Target: a density of 8.27 g/cm³ for HfTi2CrN4 (Cmmm), within 0.01 g/cm³. The setting varied is strain along [010] under uniaxial stress, and each run is carried out with PBEsol in VASP. The workflow supports runs at the following settings only: -1, -0.5, 0, +0.5 and +1 %.

A first calculation at 0 % returns 8.30 g/cm³.

Because stretching a crystal usually lowers its density and the current value is too high, the workflow selects +0.5 % as the next setting. It returns 8.27 g/cm³.

With this value inside the tolerance, the workflow finishes.